The task is to find the pressure at which the density of PbTiO3 (cubic perovskite) reaches 8.63 g/cm³, within 0.02 g/cm³. Calculations with PET-OMat-S+D3(BJ) in UPET 0.3.1 answer it. Settings are fixed in advance. They are 0, 2.5, 5 and 10 GPa, and runs are possible at these only.

A first calculation at 0 GPa gives 8.20 g/cm³. The value so far is too low. It is known that pressure raises the density. The next setting is therefore 2.5 GPa. It gives 8.32 g/cm³. A straight line through the last two runs reaches the target at about 9.0 GPa. The nearest available setting is 10 GPa. It gives 8.62 g/cm³. This is within the tolerance. The search ends.